Question: at which pressure does the lattice parameter c of Al4Ni (C2/m) reach 6.37 Å, within 0.02 Å? Calculations with LDA in VASP 6.6.1 are used to find out. We can set up runs at 0, 5, 10 and 15 GPa and at no other setting.

At 0 GPa the result is 6.68 Å. Current value too high. As pressure usually shortens the lattice parameters, 5 GPa is the setting to try now. It gives 6.53 Å.

The last two runs, joined by a straight line, put the target near 10.3 GPa. Next is 10 GPa, the nearest available, with 6.44 Å. Drawing a straight line through the two latest results points to roughly 13.9 GPa. At 15 GPa, the nearest setting, the value is 6.37 Å. This meets the target of 6.37 Å. Search ends.